At which pressure does the longitudinal speed of sound of MoC (WC type) come to 9.16 km/s, within 0.01 km/s? This is found out here by a series of calculations with PBEsol, carried out in VASP. For this question, the settings at which runs can be carried out are 0, 2.5, 5 and 10 GPa, and no others.

A value of 9.28 km/s is found in the first run, which is made at 10 GPa. The search was started at an extreme setting, and the result came out too high. Only one direction is left open. With 2.5 GPa, the next run yields 9.08 km/s.

From the last two runs, a straight line gives about 5.5 GPa for the target. The closest available setting, 5 GPa, is chosen, and 9.15 km/s is found. This is within the tolerance, so the search is complete.